# Identification of a crystal with a prescribed density of states near the Fermi level among sheets that contain copper

A density of states near the Fermi level of 0.93 states/eV per atom, within 0.04 states/eV per atom, is sought among 8 sheets that contain copper. For this purpose, the candidates are calculated individually with SIESTA at the PBE level.

For each candidate, the mean nearest-neighbour distance has been obtained in earlier calculations. These values are collected in the table below.

```
candidate  mean nearest-neighbour distance (Å)
CuBrCl                                  2.5062
FeCuO4                                  1.8596
CuSnO2                                  2.0458
CuO                                     1.9631
ZnCuPCl                                 2.3354
CuSn5O6                                 2.1573
CuI2                                    2.8070
FeCuCl4                                 2.4315
```

Among sheets that contain copper, earlier results indicate that the density of states near the Fermi level is mostly higher where the mean nearest-neighbour distance is larger. This trend was used in selecting candidates.

For CuSnO2, the first candidate, the density of states near the Fermi level is calculated to be 0.28 states/eV per atom. A crystal with a larger mean nearest-neighbour distance is required because the result lies below the target. CuBrCl, with a mean nearest-neighbour distance of 2.5062 Å, is calculated next and gives 1.19 states/eV per atom. A straight line through the last two results places the target at a mean nearest-neighbour distance of about 2.3747 Å. Of the remaining candidates, ZnCuPCl (2.3354 Å) comes closest and gives 0.95 states/eV per atom. This is within the tolerance of the target, 0.93 states/eV per atom, and this crystal is therefore identified as the one sought. The search ended after three runs.